Calculations with LDA in VASP 6.6.1, one candidate at a time, should find which of 8 crystals that contain gallium has a band gap of 0.261 eV within 0.050 eV. The following table collects the formation energy of the candidates, as earlier calculations give it.

```
candidate              formation energy (eV/atom)
Al2Ga2PN3 (I-42m)                           -0.86
GaAgTeSe (I2_12_12_1)                       -0.29
Ga5CdP4 (R3m)                               -0.22
Mg2GaAgTe4 (I-42m)                          -0.51
GaIn2As3 (P3m1)                             -0.22
YGaN2 (I4_1/amd)                            -1.13
Ga2GeTe2Se2 (I-4m2)                         -0.13
Ga3Au2Ir2Si3 (Pm)                           -0.26
```

Earlier results for crystals that contain gallium guide the search. In these crystals, the band gap is mostly smaller when the formation energy is higher. The first candidate, Ga5CdP4, gives 0.000 eV. The result lies below the target. We therefore turn to GaAgTeSe, whose formation energy of -0.29 eV/atom is lower, and obtain 0.228 eV. That matches the target of 0.261 eV, and the search stops after two runs.